Among 9 crystals of three elements, a crystal with an effective electron mass of 0.253 mₑ (tolerance 0.020 mₑ) is sought. Each candidate is calculated separately with PBEsol+D3(BJ) in SIESTA. Structures used in these calculations had been relaxed with LDA.

The band gap of each candidate, known from earlier calculations, is listed below.

\begin{tabular}{lrr}
\hline
candidate & structure & band gap (eV) \\
\hline
AlGa4As5 & R3m & 0.9 \\
Si2CO6 & C2 & 6.4 \\
Si2GeO6 & C2 & 4.8 \\
AlGa4P5 & R3m & 1.4 \\
K2SeBr6 & Fm-3m & 1.2 \\
MgSn2Br6 & P-31m & 1.5 \\
MgSn2I6 & P-31m & 1.1 \\
AlGa4Sb5 & R3m & 0.4 \\
Si2SnO6 & C2 & 3.4 \\
\hline
\end{tabular}

Selection rule, valid for crystals of three elements: a larger band gap mostly indicates a larger effective electron mass, according to earlier results.

Run 1, MgSn2Br6: 0.326 mₑ. Above target. Selecting a smaller band gap: AlGa4As5, band gap 0.9 eV, result 0.055 mₑ. The two most recent results, on a straight line, reach the target at a band gap of approximately 1.3 eV. Calculated next: AlGa4P5 (1.4 eV), with 0.383 mₑ. Assuming a linear relation between the last two points gives 1.2 eV. The remaining candidate closest to this in band gap is K2SeBr6 (1.2 eV). Its value is 0.248 mₑ. The result agrees with the target of 0.253 mₑ within the tolerance. This crystal is therefore the one sought, found after four runs.